## Si2GeO6 (C222): matching a target density by varying the pressure

The task was to set the pressure so that Si2GeO6 (C222) had a density of 2.95 g/cm³, within 0.01 g/cm³. Calculations with rigid-ion Morse in LAMMPS 22 Jul 2025 answered it. The available settings were 0, 2, 4, 6 and 8 GPa. No others could be used.

The search began at 0 GPa, which gave 2.79 g/cm³. We had a value that was too low. The physics was clear: pressure raises the density. So 2 GPa came next. Its result was 2.83 g/cm³.

Fitting a straight line to the last two points gave about 8.0 GPa. At 8 GPa, the nearest available setting, the value was 2.95 g/cm³. This lay within the tolerance of the target, so we stopped.